### Tuning the Fermi velocity of GaInAsN (R3m) by strain along [11-20] under uniaxial stress

For GaInAsN (R3m), I need the strain along [11-20] under uniaxial stress that brings the Fermi velocity to 4.59 ×10⁵ m/s, within 0.02 ×10⁵ m/s. The runs use PBEsol in Quantum ESPRESSO 7.5. My choice is limited to -3, -1.5, 0, +1.5 and +3 %.

The first run, at 0 %, gives 4.54 ×10⁵ m/s. The result is too low. With only one point I do not know which way to move, so I run -1.5 %: 4.65 ×10⁵ m/s. Neither -1.5 % nor 0 % is within the tolerance, although the target falls between their results. Closest: 0 %, giving 4.54 ×10⁵ m/s. Linear interpolation puts 4.59 ×10⁵ m/s at about -0.7 %.